This search varies the share of In replaced by Al for In2AsP (Pmn2_1) until its density comes within 0.1 g/cm³ of 4.3 g/cm³. Each run uses PBEsol in VASP 6.6.1. Runs are possible only at 0, 25, 50, 75 and 100 %.

We start at 75 % and get 3.7 g/cm³. The result falls short of the target. With one run the direction is unknown, so the next run uses 100 %, which gives 3.1 g/cm³. The last two runs, joined by a straight line, point to about 50 %. The next run, at 50 %, the nearest available setting, gives 4.3 g/cm³. The value falls within the tolerance. No further run is needed.